**Finding a crystal with a set transverse speed of sound among crystals that contain zinc**

We search 9 crystals that contain zinc for a transverse speed of sound of 2.57 km/s within 0.03 km/s, calculating each candidate separately with PBE in GPAW 26.7.0.

From earlier calculations, the volume per atom of every candidate is known:

| candidate | structure | volume per atom (Å³) |
|---|---|---|
| CdZnS2 | Pmc2_1 | 22.87 |
| ZnCd2Te3 | I-4m2 | 33.60 |
| MgZnSe2 | Pmc2_1 | 25.24 |
| ZnTe | rock salt | 23.87 |
| Zn2SeS | P-4m2 | 21.81 |
| ZnGeAs2 | P-4m2 | 23.47 |
| ZnCdTe2 | I-42d | 32.40 |
| ZnBe5 | P6/mmm | 9.44 |
| Zn2CdSe2S | Cm | 24.14 |

Among crystals that contain zinc, a larger volume per atom mostly goes with a lower transverse speed of sound, according to earlier results. The search uses this to pick candidates.

We start with MgZnSe2, whose transverse speed of sound comes out as 2.20 km/s. To raise the value, the next candidate is CdZnS2, with a smaller volume per atom of 22.87 Å³. It gives 2.31 km/s. Too low, so we choose Zn2SeS, whose volume per atom is smaller at 21.81 Å³. Its result is 2.55 km/s. This is the crystal the search looks for, so the search stops.